Among crystals that contain antimony, one crystal with the wanted elastic constant C33

One at a time, 11 crystals that contain antimony are examined with PET-MAD-S 1.6 in UPET to find a crystal whose elastic constant C33 comes to 70.07 GPa, within 2.00 GPa.

The table below lists the candidates together with their mean nearest-neighbour distance, as obtained in earlier calculations.

```
candidate	structure	mean nearest-neighbour distance (Å)
Al5Sb3P2	R3m	2.50
Pb2SbI	P4/mmm	3.24
AlIn2Sb2P	I-4m2	2.63
Al2SbP3	P3m1	2.40
GaIn2Sb2As	P3m1	2.66
GaInBiSb	R3m	2.77
Ga2In2SbP3	R3m	2.48
Ga3InSb2P2	R3m	2.51
CaCd2Sb2	P-3m1	2.95
K2Sn2SbP	P3m1	2.99
SrCaCd4Sb4	P-3m1	2.96
```

For crystals that contain antimony, earlier work suggests a general tendency: where the mean nearest-neighbour distance is larger, the elastic constant C33 is mostly lower. The search makes use of this.

The first candidate is Al5Sb3P2, whose elastic constant C33 comes out as 123.30 GPa. With the value above the target, K2Sn2SbP is chosen for its larger mean nearest-neighbour distance of 2.99 Å. Its result is 42.22 GPa. Linear estimation gives a mean nearest-neighbour distance of about 2.82 Å for the target. Among the candidates left, GaInBiSb lies nearest at 2.77 Å, and its result is 78.99 GPa. The result exceeds the target, and the search turns to a larger mean nearest-neighbour distance. The choice is CaCd2Sb2, at 2.95 Å, which yields 69.35 GPa. The result identifies this crystal as the one sought, which concludes the search.